Calculations with LDA, carried out in FLEUR MaX-R8.1 for one candidate after another, are used to find which of 8 crystals of space group I-42m has a band gap of 3.374 eV within 0.100 eV. Before these calculations, all structures were relaxed with PBEsol.

Already available for all candidates is the mean atomic mass, listed in the following table.

```
candidate   mean atomic mass (u)
ZrHf2TiO8                     52
AlGaIn2Sb4                   102
Cu2ZnSnSe4                    78
Zr2HfTiO8                     45
ZrZnCu2Se4                    75
ZrHf2TiSe8                    94
ZrZnAg2Se4                    86
Be2GaCuS4                     35
```

Earlier results for crystals of space group I-42m show that those with a higher mean atomic mass mostly have a smaller band gap. This trend guides the choice of candidates.

We begin with AlGaIn2Sb4, which gives 0.000 eV. Since the value falls short of the target, the search moves to Zr2HfTiO8, whose mean atomic mass of 45 u is lower. Its result is 3.368 eV. This crystal is the one sought, and the search ends after two runs.